We have 10 crystals that contain strontium. We want one with a formation energy of -0.77 eV/atom, give or take 0.09 eV/atom. Each candidate is calculated separately with SevenNet-0 in SevenNet.

Before we start, let us look at what is known. Earlier calculations provide the volume per atom of each candidate. The table lists them.

```
candidate   structure  volume per atom (Å³)
Sr2ZrNbO6        I4/m                  14.0
SrCaPd4As4       C2/m                  20.0
SrLaBi           Imm2                  37.1
Sr2HfTiO6        I4/m                  13.1
Sr2ZrPbO6        P4mm                  15.4
Sr2TiBiO6      P4/mmm                  14.5
Sr3As4           Fdd2                  29.5
SrSnO3           R-3c                  13.8
Sr2ZrSnO6      P4/mmm                  14.4
Sr3LaSi8          R32                  23.2
```

Earlier results for crystals that contain strontium show a trend. Those with a larger volume per atom mostly have a higher formation energy. We use this to guide our choice.

Let us begin with Sr3As4. Its formation energy is -0.95 eV/atom. The value lies below the target. The next candidate should have a larger volume per atom. SrLaBi has 37.1 Å³, and it gives -0.71 eV/atom. This crystal fits. The search is over.